Calculations with PET-OMat-S in UPET tell us at which biaxial strain in the (001) plane the density of Fe5CoNi4 (P2/m) equals 8.43 g/cm³ within 0.01 g/cm³. The available runs use -0.5, 0, +0.5 and +1 %, and nothing lies in between.

The search begins at 0 %, which gives 8.49 g/cm³.

At this point the value is too high. The next run uses +1 %, because stretching a crystal usually lowers its density, and it gives 8.37 g/cm³.

A linear estimate from the last two runs puts the target near +0.50 %. We run the nearest available setting, +0.5 %, and obtain 8.43 g/cm³.

With this value inside the tolerance, no further run is needed.